Sought: the biaxial strain in the (0001) plane at which the mean nearest-neighbour distance of CaCd2As2 (P-3m1) reaches 2.866 Å, within 0.004 Å. This is answered by calculations with MACE-MPA-0 in MACE 0.3.16. Runs can be performed at the following settings only: -1.5, 0, +1.5 and +3 %.

The search begins at 0 %, which gives 2.811 Å. The value so far is too low. Since stretching a crystal usually moves its atoms apart, +3 % was run next. It gave 2.867 Å. The target is reached within the tolerance, and the search is stopped. Exactly 2.866 Å would be expected at about +2.95 %, interpolating between runs.